# Selecting among crystals that contain oxygen by density

Target: a density of 6.87 g/cm³, within 0.10 g/cm³, among 11 crystals that contain oxygen. Each candidate is calculated with PBEsol in the unnamed code, one after the other.

For all candidates, the mean atomic mass is known beforehand:

```
candidate  structure  mean atomic mass (u)
CrO2        P6_3/mmc                 28.00
Sr2GaSbO6      Fm-3m                 46.27
CrAgO2          R-3m                 47.97
MgO             P4mm                 20.15
SiO2            Pbcn                 20.03
HfO2             R3m                 70.16
ZrO2          Pca2_1                 41.07
FeAgO2          R-3m                 48.93
AlGa3O6           Cm                 33.21
Ca3GeO         Pm-3m                 41.77
CoO             R-3m                 37.47
```

The choice of candidate follows a trend from earlier results for crystals that contain oxygen: where the mean atomic mass is higher, the density is mostly higher as well.

The search starts with MgO, which gives 3.58 g/cm³. To raise the result, the search moves to a higher mean atomic mass, choosing Ca3GeO (41.77 u). Its result is 3.40 g/cm³. For Ca3GeO, the result moved the wrong way. The mean atomic mass is therefore not the only factor, and the search continues. Since the value is below the target, a crystal with a higher mean atomic mass is chosen next. This is HfO2, at 70.16 u, and it gives 10.74 g/cm³. Too high. The next candidate, CrAgO2, has a lower mean atomic mass of 47.97 u and gives 6.80 g/cm³. This crystal is the one that was looked for, and the search ends after four runs.